This section determines the pressure for which Al2B3P2N3 (Cm) has a volume per atom of 9.63 Å³, with a tolerance of 0.04 Å³. The calculations were done with the unnamed plane-wave code at the r2SCAN level. Only the settings 0, 5, 10, 15 and 20 GPa can be run.

At 0 GPa, the calculated value is 10.11 Å³. The last value is too high. Because pressure lowers the volume per atom, the search moves to 10 GPa. The result there is 9.64 Å³. This meets the target of 9.63 Å³ within the tolerance, and the search stops here.